**Screening of crystals that contain sulfur for a chosen volume per atom**

The question is which of 9 crystals that contain sulfur has a volume per atom of 23.899 Å³, within 0.300 Å³. The volume per atom is calculated with LDA in GPAW, one candidate at a time.

The candidates and their known mean atomic masses are as follows.

| candidate | structure | mean atomic mass (u) |
|---|---|---|
| PtSnS4 | P3m1 | 73.7 |
| PbSnS2 | Pmm2 | 97.5 |
| SiS2 | rutile | 30.7 |
| Mg6Te2SeS3 | P3m1 | 48.0 |
| Al2CS | R3m | 24.5 |
| Na2In2Se3S | Cm | 68.1 |
| AlAuS2 | P-3m1 | 72.0 |
| InS | I4/mcm | 73.4 |
| PbSnS2 | P4/nmm | 97.5 |

Guide for the search: earlier results for crystals that contain sulfur. In these, the volume per atom is mostly larger where the mean atomic mass is higher.

1. The search starts with SiS2. The calculated volume per atom is 16.795 Å³.
2. The result falls short. The search moves to a higher mean atomic mass. The candidate is PtSnS4, at 73.7 u. The result is 19.810 Å³.
3. The last result is too low. A crystal with a higher mean atomic mass is next. This is PbSnS2 (Pmm2), with a mean atomic mass of 97.5 u. It gives 24.050 Å³.

Its value meets the target of 23.899 Å³ within the tolerance. The search stops with this crystal.